Runs with B3LYP in VASP determine at which biaxial strain in the (100) plane the band gap of GaCuSeS (Cc) comes to 1.534 eV, within 0.020 eV. Before these calculations, each structure was relaxed with PBE. Runs are possible only at the following settings: -2.4, -1.2, 0, +1.2 and +2.4 %.

The first run, at -2.4 %, gives 1.898 eV.

The result of the first run, made at an end of the range, is too high. Only settings on one side are left, and 0 % comes next, giving 1.762 eV.

The last step went the right way but not far enough. At +2.4 % the result is 1.536 eV.

That is close enough to the target, so the search stops here.